Which of the crystals of four elements has the wanted band gap?

Here we search among 11 crystals of four elements for one with a band gap of 0.660 eV, within 0.080 eV. Each candidate is calculated in turn with WC in GPAW. The calculations start from structures that had already been relaxed with PBE. Each candidate comes with a known mean atomic mass, as listed below.

<table>
<tr><th>candidate</th><th>mean atomic mass (u)</th></tr>
<tr><td>Sc2GaInO6 (P-3m1)</td><td>37.04</td></tr>
<tr><td>Na2TaNbS6 (R3)</td><td>51.22</td></tr>
<tr><td>Ba2WMoO8 (I-4)</td><td>56.87</td></tr>
<tr><td>CdCu2GeTe4 (I-4)</td><td>102.82</td></tr>
<tr><td>In2NiCuAg4 (Pmm2)</td><td>97.92</td></tr>
<tr><td>Mg3Cd3Te5Se (P3m1)</td><td>93.93</td></tr>
<tr><td>SrCaCu2Sb2 (P-3m1)</td><td>83.05</td></tr>
<tr><td>Ti2NiPtSi4 (Pm)</td><td>57.73</td></tr>
<tr><td>Sr2Zr2Te3O3 (Pmmm)</td><td>78.85</td></tr>
<tr><td>Y4MgZnSe8 (F-43m)</td><td>76.93</td></tr>
<tr><td>ZnCd2Se2S (Imm2)</td><td>80.03</td></tr>
</table>

Within crystals of four elements, earlier results show the mean atomic masses and band gaps mostly moving in opposite directions, with a higher mean atomic mass usually meaning a smaller band gap. This is what guides our choice.

1. For the first candidate, In2NiCuAg4, the calculation gives 0.000 eV.
2. To bring the result up, we choose SrCaCu2Sb2, whose mean atomic mass is lower at 83.05 u. The calculation gives 0.000 eV.
3. The value is too low. Y4MgZnSe8 has a lower mean atomic mass, namely 76.93 u, so it comes next, giving 0.614 eV.

With this result inside the tolerance, the search has found its crystal after three runs.